## Setting the density of InO (I4/mmm) through the share of In replaced by Al

Calculations with B3PW91 in VASP are used to find at which share of In replaced by Al the density of InO (I4/mmm) comes to 5.888 g/cm³, within 0.200 g/cm³. Only the settings 0, 25, 50, 75 and 100 % can be used.

At 100 %, the first run gives 2.795 g/cm³. The search started at an end of the range. That result is too low. The remaining settings all lie on one side. We run 75 % next and obtain 3.843 g/cm³.

From a straight line through the last two points, the target lies at about 26 %. The run at 25 % gives 5.367 g/cm³. A straight line through the last two runs reaches the target at about 8 %. The nearest available setting is 0 %. It gives 5.926 g/cm³. This lies within the tolerance. The search stops here, after four runs.